**Si3Ge2PbC2 (P3m1): pressure for a specified mean nearest-neighbour distance**

Task: find the pressure at which the mean nearest-neighbour distance of Si3Ge2PbC2 (P3m1) reaches 2.165 Å, within 0.001 Å. Calculations with rev-vdW-DF2 in VASP 6.6.1 answer this. The answer must come from runs at 0, 2, 4 and 6 GPa, since these are the only settings that can be computed.

Run 1 is at 6 GPa: 2.137 Å.

The value is too low. Since pressure usually brings the atoms closer together, the next run uses 4 GPa, which gives 2.146 Å.

A straight-line estimate gives about -0.2 GPa. The nearest setting, 0 GPa, yields 2.164 Å.

At 0 GPa, with 2.164 Å, the target of 2.165 Å is met. The search took three runs.